We sought the biaxial strain in the (001) plane at which the minimum direct gap of ZrSiGe2O8 (Cmmm) reached 2.189 eV to within 0.006 eV, using PBE calculations in FLEUR MaX-R8.1. The structures had been relaxed beforehand with PBEsol. Only the settings -1.6, -0.8, 0, +0.8 and +1.6 % were accessible to the calculations.

We started at -0.8 %, which gave 2.244 eV.

The result exceeded the target. To find the direction, a second run followed at -1.6 %, which gave 2.274 eV.

A straight line through the last two runs reached the target at about +0.67 %. The nearest available setting was +0.8 %, which gave 2.186 eV.

It was within the tolerance, so the search stopped there.